The task is to find the biaxial strain in the (001) plane at which the mean nearest-neighbour distance of Al2Ga2InP5 (I-4m2) reaches 2.3827 Å, within 0.0020 Å. We answer this with PET-OMat-S calculations in UPET 0.3.1. You can pick from -4.5, -3, -1.5 and 0 %, and no other settings are possible for the runs.

The first setting is 0 %, which gives 2.4075 Å. It helps to remember that stretching a crystal usually moves its atoms apart. Our value is too high, so −1.5 % is the next setting on the right side, and it gives 2.3947 Å. A straight line through the last two runs reaches the target at about −2.9 %. The nearest setting available is −3 %, which gives 2.3819 Å. That falls within the tolerance, so the search is finished.